## Screening crystals that contain boron by effective hole mass

Using r2SCAN in VASP, we calculate the effective hole mass of 14 crystals that contain boron one at a time until one lies within 0.200 mₑ of 1.227 mₑ. Earlier calculations give the minimum direct gap for every candidate. These values are collected in the following table.

```
candidate          minimum direct gap (eV)
In2BP3 (Imm2)                         0.86
B5Sb2P3 (R3m)                         1.55
BSb (zinc blende)                     2.83
Al2InBN4 (Cm)                         2.54
In2BAsP2 (Imm2)                       0.92
Sc4AlBN6 (P3m1)                       2.62
In2BN3 (P6_3mc)                       0.68
LiSiBS4 (I-4)                         3.46
AlB2P3 (I-4m2)                        0.99
B5SbAs2P2 (Imm2)                      0.57
AlB2N3 (I-4m2)                        4.17
AlB2As2P (P3m1)                       1.91
LuBO3 (R-3c)                          6.08
Sc5B2N7 (R3m)                         2.34
```

Within crystals that contain boron, earlier results show that the effective hole mass is mostly larger when the minimum direct gap is larger. Candidates are chosen with this in mind. Starting with Al2InBN4, we get 0.803 mₑ. The value is too low. BSb, with a larger minimum direct gap of 2.83 eV, comes next and gives 0.193 mₑ. BSb went the wrong way relative to the target. The minimum direct gap does not tell the whole story, so the search continues. Since the value is below the target, the next choice is AlB2N3, whose minimum direct gap is larger at 4.17 eV. The result is 0.757 mₑ. The result falls short of the target. We pick a crystal with a larger minimum direct gap, LuBO3 at 6.08 eV, and obtain 1.329 mₑ. The result matches the target of 1.227 mₑ, so this is the crystal sought. The search ends after four runs.